The question is at which pressure the maximum zone-centre phonon frequency without LO shift of NiSi (Pmmn) equals 425.9 cm⁻¹, to within 2.0 cm⁻¹. It is answered by PBE calculations carried out in VASP. Runs are available only at the following settings: 0, 4, 8 and 12 GPa.

The initial calculation at 0 GPa yields 399.6 cm⁻¹.

Run 1 was made at an extreme setting, and its result was too low. The search therefore continues on one side only, with 8 GPa. Result: 425.5 cm⁻¹. This is within the tolerance, and the search ends.